# Which pressure gives MgCuPCl (Pmm2) the density we want

Take MgCuPCl (Pmm2). Which pressure gives it a density of 2.943 g/cm³, to within 0.020 g/cm³? We'll find out by running PBE in VASP. Runs are possible at 0, 1.5, 3 and 6 GPa. That's the full list.

First run: 0 GPa. Result: 2.807 g/cm³.

Our value is too low. Because pressure raises the density, the next step is 1.5 GPa. It gives 2.951 g/cm³.

Close enough to 2.943 g/cm³. We can stop.

Interpolated between the runs, the setting for exactly 2.943 g/cm³ is about 1.42 GPa.